Which of 13 crystals that contain oxygen has an elastic constant C11 of 75.6 GPa, within 10.0 GPa? We calculate the elastic constant C11 with LDA in CP2K, one candidate at a time. Earlier calculations give the volume per atom of each candidate. Here they are.

| candidate | structure | volume per atom (Å³) |
|---|---|---|
| ZrGeO4 | I-4m2 | 12.10 |
| Bi2O3 | Fd-3m | 16.98 |
| SiO2 | rutile | 7.67 |
| HgO | rock salt | 13.79 |
| GaNO4 | I-4 | 10.58 |
| MgGeO3 | R-3 | 9.53 |
| AlInCdO4 | R3m | 12.00 |
| MgPbO2 | P4mm | 16.73 |
| ScGaIn2O6 | R3 | 11.45 |
| AlInO3 | cubic perovskite | 9.65 |
| MgTiO3 | R-3 | 10.00 |
| PbTiO3 | P4mm | 12.12 |
| ScNO4 | I4_1/amd | 9.10 |

To choose, we use what earlier results show for crystals that contain oxygen. Those with a larger volume per atom mostly have a lower elastic constant C11.

We begin with PbTiO3 and get 278.0 GPa. That is too high. So next we pick a crystal with a larger volume per atom: Bi2O3, at 16.98 Å³. It gives 73.2 GPa. Bi2O3 gives 73.2 GPa. That meets the target of 75.6 GPa. It took two runs.